On the biaxial strain in the (10-10) plane required for a given in-plane stress of ScTlS2 (P6_3/mmc)

For ScTlS2 (P6_3/mmc), the biaxial strain in the (10-10) plane is sought at which the in-plane stress equals 2.06 GPa within a tolerance of 0.20 GPa. The calculations are done with PET-OMAD-S in UPET. A run may be performed at each of the settings -2, -1, +1 and +2 %, but at no other setting.

Starting at -1 %, the calculation gives -1.16 GPa. With the value too low, the choice of the next setting follows from physics: more stretching needs more tensile stress. The run at +1 % gives 1.09 GPa. Taking the last two runs and assuming a straight line, the target is expected near +1.9 %. The nearest possible setting is +2 %, and it gives 2.08 GPa. This lies within the tolerance of the target value, and no further runs are needed.

The table below summarises every run described so far, arranged in the order of execution.

```
strain (%)  in-plane stress (GPa)
-1                          -1.16
1                            1.09
2                            2.08
```